Finding the pressure that gives MgCdSeS (P3m1) a target density

The question here is which pressure brings the density of MgCdSeS (P3m1) to 4.06 g/cm³ within 0.02 g/cm³, and we address it with AM05 in SIESTA 5.4.2. Only the settings 0, 1.5, 3 and 6 GPa were available for the calculations, and any answer must be drawn from them.

Starting at 6 GPa, the calculation returns 4.35 g/cm³. The value so far was too high. Because pressure raises the density, the next run used 3 GPa, which gave 4.17 g/cm³.

From the last two runs, a linear estimate puts the target at roughly 1.2 GPa. At 1.5 GPa, the closest setting available, the result is 4.07 g/cm³. This meets the target of 4.06 g/cm³ within the tolerance, and the search stops.